# Finding the pressure that gives GaAs (zinc blende) a chosen minimum direct gap

Problem: find the pressure for which the calculated minimum direct gap of GaAs (zinc blende) lies within 0.040 eV of 1.921 eV. Method: PBE0@PBE, in GPAW 26.7.0. The atomic positions and cell shapes come from an earlier relaxation with PBEsol. Only the following settings are available for runs: 0, 2, 4 and 8 GPa.

At 8 GPa, the starting point, the result is 2.788 eV. The result at the extreme setting exceeds the target, which leaves settings on a single side. Of these, 4 GPa is the next to run, and it returns 2.400 eV. If the value changes linearly, the target lies at about -0.9 GPa. So we take 0 GPa, the nearest setting, and find 1.937 eV. This result is close enough to the target of 1.921 eV, and we stop here after three runs.

The following table gathers each run mentioned above, arranged in the order in which it was made.

```
pressure (GPa)  minimum direct gap (eV)
8                                 2.788
4                                 2.400
0                                 1.937
```